**Search over thickness of a film with (110) faces for a target band gap of HgTe (zinc blende)**

The band gap of HgTe (zinc blende) was to be brought to 0.36 eV, within 0.02 eV, by choice of the thickness of a film with (110) faces. The runs used PBEsol in VASP. Only the settings 6.9, 9.2, 11.5 and 13.8 Å were available for the runs.

The search began at 6.9 Å, which gave 0.73 eV. After the first run at an extreme setting gave a value that was too high, the search was limited to settings on one side. The result for 9.2 Å was 0.60 eV.

The direction was right but the step too short. The next run, at 11.5 Å, gave 0.37 eV. The value lay within the tolerance, which ended the search.